### A search among crystals that contain palladium for a prescribed elastic constant C33

This study searches 10 crystals that contain palladium for an elastic constant C33 of 152 GPa within 8 GPa. Each candidate is evaluated in turn with MACE-MPA-0 as implemented in MACE 0.3.16. The formation energy of each candidate, known from earlier calculations, is listed below.

| candidate | formation energy (eV/atom) |
|---|---|
| NiPdGe (P3m1) | −0.31 |
| Co3Cu2Pd (P3m1) | 0.11 |
| Pd4PtGe (P-6m2) | −0.19 |
| Co5Pd3 (P-6m2) | 0.08 |
| NiAuPd2Ge2 (P-6m2) | −0.18 |
| LiPd4Bi2P (P4/mmm) | −0.26 |
| Pd4Si3Ge (R3) | −0.38 |
| Pd4SiGe (P-6m2) | −0.47 |
| Th2Pd (I4/mcm) | −0.51 |
| PdPtTe2 (P-3m1) | −0.32 |

Previous results for crystals that contain palladium reveal a positive correlation: those with a higher formation energy mostly exhibit a higher elastic constant C33. This informs the order of evaluation.

The initial calculation, for Co3Cu2Pd, returns an elastic constant C33 of 305 GPa. With the value too high, a lower formation energy is sought, and LiPd4Bi2P (−0.26 eV/atom) is selected. It returns 69 GPa. Joining the two most recent results with a straight line indicates a formation energy of roughly −0.13 eV/atom. NiAuPd2Ge2, at −0.18 eV/atom, is the closest remaining choice and returns 152 GPa. Agreement with 152 GPa is achieved within the tolerance, identifying this crystal as the one sought.